This example shows how to search for the pressure that brings the change in volume per atom of Ti8Mo4CN3 (P-3m1) to -2.0 %, within 0.2 %. Each run is an r2SCAN calculation in the unnamed plane-wave code. Runs are possible at 4, 8, 12 and 16 GPa, and at no other settings in between or beyond these.

The first run, at 8 GPa, gives -3.6 %.

Too low, then. One run alone does not show the direction, so we also run at 4 GPa, which gives -1.9 %.

That meets the target: at 4 GPa the value is -1.9 %.